Below, 14 films with (001) faces are examined one at a time until one has an electron affinity within 0.100 eV of 3.095 eV. Each electron affinity is calculated with PBEsol in GPAW.

Earlier calculations give the mean nearest-neighbour distance for every candidate, as shown in the following table.

```
candidate,crystal structure,film,mean nearest-neighbour distance (Å)
TaCuS3(001),Pnma,5.8 Å,2.254
KNaTe(001),Pnma,18.5 Å,3.184
Rb2CuBr2Cl2(001),Cmce,7.1 Å,2.585
SnSe(001),rock salt,8.9 Å,2.874
CsSi(001),Cmcm,7.8 Å,2.987
BaBr2(001),Pnma,19.7 Å,3.212
BaI2(001),Pnma,15.9 Å,3.423
LiCl(001),rock salt,12.8 Å,2.498
YN(001),rock salt,9.7 Å,2.326
TiCu4S4(001),I-42m,10.5 Å,2.277
Na2S(001),Pnma,16.6 Å,2.729
CaZnF4(001),I4_1/a,8.2 Å,1.975
CdBiS2Cl(001),Pnma,12.5 Å,2.555
NaAsF6(001),Fm-3m,4.0 Å,1.826
```

Earlier results for films with (001) faces show that those with a larger mean nearest-neighbour distance mostly have a smaller electron affinity. This guides the choice of the next candidate.

The first candidate is TaCuS3(001), whose electron affinity comes out at 5.103 eV. Since the result exceeds the target, the next choice is CsSi(001), whose mean nearest-neighbour distance of 2.987 Å is larger. It yields 2.069 eV. The last two results, joined by a straight line, suggest a mean nearest-neighbour distance of about 2.739 Å. Among those left, Na2S(001) (2.729 Å) is closest. The result is 2.011 eV. The result for Na2S(001) moved away from the target, against the rule of thumb, so the mean nearest-neighbour distance is not all that counts. The search continues. Since the value falls short of the target, YN(001) was taken next because of its smaller mean nearest-neighbour distance of 2.326 Å. The result is 3.059 eV. This crystal is the one the search was for. It took four runs to find it.